## Selecting one of the crystals that contain aluminium by bulk modulus

Which of 10 crystals that contain aluminium has a bulk modulus of 59.5 GPa, within 5.0 GPa? To answer this, candidates are calculated one after another using PBE in CP2K 2026.2.

Earlier calculations give the following values of formation energy for the candidates.

| candidate | structure | formation energy (eV/atom) |
|---|---|---|
| AlAs | wurtzite | -0.48 |
| Al2PN | P3m1 | -0.71 |
| AlBSb2 | R3m | 0.31 |
| AlInO3 | R32 | -2.13 |
| AlNi | CsCl type | -0.65 |
| Al4AsP3 | P-4m2 | -0.62 |
| AlInSbP | R3m | -0.25 |
| AlIn2N3 | P-3m1 | -0.08 |
| HfAl3 | Cu3Au type | -0.41 |
| Al2InSbP2 | P3m1 | -0.34 |

In earlier work on crystals that contain aluminium, those with a higher formation energy were mostly found to have a lower bulk modulus. Candidates are picked with this in mind.

The first candidate is AlIn2N3, whose bulk modulus comes out at 180.9 GPa.

This is too high, so a crystal with a higher formation energy comes next: AlBSb2, whose formation energy is 0.31 eV/atom. It gives 60.7 GPa.

This meets the target of 59.5 GPa to within tolerance, and the search among the crystals ends.